**A survey of crystals of space group Pmm2 that contain iridium for a prescribed density**

The aim here is to identify, among 12 crystals of space group Pmm2 that contain iridium, a crystal whose density equals 15.52 g/cm³ within 0.30 g/cm³. Candidates are calculated one after another with PET-OMat-S in UPET. Known values of the mean atomic mass for all candidates are collected in the table below.

| candidate | mean atomic mass (u) |
|---|---|
| Cu2AgIr | 106.8 |
| Pt2Ir2WMo3 | 155.8 |
| PdIrSi2 | 88.7 |
| AgIrWMo | 145.0 |
| PtIrSi2 | 110.9 |
| Ag2PtIr | 150.8 |
| TaNbIrRu5 | 121.4 |
| CoNiCuIr | 93.3 |
| NiIrSi2 | 76.8 |
| Al5Cu2IrRu | 61.7 |
| PtIr2RuSi8 | 75.4 |
| Co2RhIr | 103.2 |

In earlier results for crystals of space group Pmm2 that contain iridium, the mean atomic mass and the density mostly rise together, those with a higher mean atomic mass having a higher density. This serves as a guide to the choice.

The first calculation, for Cu2AgIr, gives a density of 12.46 g/cm³.

Being too low, this value points to a crystal with a higher mean atomic mass. AgIrWMo, with 145.0 u, is calculated next and gives 15.42 g/cm³.

This identifies the crystal sought, and the search concludes after two runs.